**Finding a crystal with the right band gap among films that contain aluminium**

The task is to find, among 9 films that contain aluminium, a crystal with a band gap of 2.3 eV, to within 0.1 eV, calculating one candidate at a time with PBEsol in VASP. To start with, this is the mean nearest-neighbour distance of each candidate from earlier calculations:

```json
[
  {"candidate": "Al2Cd(100)", "crystal structure": "Immm", "film": "7.2 Å", "mean nearest-neighbour distance (Å)": 2.769},
  {"candidate": "TiAl5AgW2(010)", "crystal structure": "Fmm2", "film": "20.2 Å", "mean nearest-neighbour distance (Å)": 2.619},
  {"candidate": "AlB2N3(11-20)", "crystal structure": "P3m1", "film": "8.2 Å", "mean nearest-neighbour distance (Å)": 1.563},
  {"candidate": "AlGaAsP(11-20)", "crystal structure": "P3m1", "film": "5.9 Å", "mean nearest-neighbour distance (Å)": 2.369},
  {"candidate": "AlGaInP3(010)", "crystal structure": "Imm2", "film": "4.0 Å", "mean nearest-neighbour distance (Å)": 2.329},
  {"candidate": "AlSb(110)", "crystal structure": "zinc blende", "film": "8.7 Å", "mean nearest-neighbour distance (Å)": 2.659},
  {"candidate": "AlGaS3(001)", "crystal structure": "C2/m", "film": "6.8 Å", "mean nearest-neighbour distance (Å)": 2.241},
  {"candidate": "AlNi3B2(001)", "crystal structure": "–", "film": "9 Å, Al at the surface", "mean nearest-neighbour distance (Å)": 2.014},
  {"candidate": "AlB3P2N2(010)", "crystal structure": "Cm", "film": "7.6 Å", "mean nearest-neighbour distance (Å)": 1.670}
]
```

Earlier results for films that contain aluminium show that a larger mean nearest-neighbour distance mostly goes with a smaller band gap, and we use that to pick the next candidate.

Beginning with AlGaInP3(010), we get a band gap of 1.6 eV. We're below the target, so we pick AlNi3B2(001), whose mean nearest-neighbour distance of 2.014 Å is smaller. That gives 0.0 eV. That went the wrong way: AlNi3B2(001) takes us further from the target, which shows the mean nearest-neighbour distance alone doesn't decide it. We keep going. Since that is too low, AlB2N3(11-20), with a smaller mean nearest-neighbour distance of 1.563 Å, is next. Result: 2.3 eV. So this is the crystal we were looking for.